## Matching a set effective hole mass within a group of crystals of four elements

Which of 11 crystals of four elements has an effective hole mass of 0.5 mₑ, within 0.1 mₑ? The effective hole mass is calculated for one candidate at a time, with LAK in VASP. The calculations used structures relaxed beforehand with LDA.

For each candidate, the band gap was calculated earlier. These values appear below.

| candidate | structure | band gap (eV) |
|---|---|---|
| Ca2TiSnO6 | P4/mmm | 2.5 |
| Li4Zn4As3P | P-43m | 1.6 |
| SiGeSn6O16 | Pmmm | 2.4 |
| Li2NbBiO6 | R3 | 2.1 |
| Sc8AlInN10 | P2/m | 0.9 |
| Ba2ZrTiO6 | P4/mmm | 3.0 |
| YTaSi2O8 | I-4m2 | 4.2 |
| CsLiPb2Cl6 | P4/mmm | 2.1 |
| AlGa2InSb4 | Cm | 0.7 |
| Li2Bi2Se3S | Imm2 | 0.9 |
| Li4Zn4AsP3 | P-43m | 1.7 |

Earlier results for crystals of four elements show that those with a larger band gap mostly have a larger effective hole mass. This trend guided the choice of candidates.

Li2NbBiO6 is calculated first. Its effective hole mass comes out as 2.0 mₑ. This is too high. A crystal with a smaller band gap is next. This is AlGa2InSb4, with a band gap of 0.7 eV. It gives 0.1 mₑ. This is too low. A crystal with a larger band gap is next. This is Sc8AlInN10, with a band gap of 0.9 eV. It gives 0.5 mₑ. The crystal meets the condition. The search took three runs.